Using UPET with PET-OMat-S, we search for the thickness of a film with (100) faces at which the mean nearest-neighbour distance of Li3PS4 (I-42m) equals 2.168 Å, allowing 0.001 Å. Runs can be performed at 5.6, 8.4, 11.2 and 14 Å, but not at any intermediate setting.

We start at 14 Å, which gives 2.177 Å. A value that is too high at an end setting leaves only one direction open. Moving that way, we try 11.2 Å next and find 2.168 Å. That result meets the target of 2.168 Å within the tolerance, and we stop after two runs.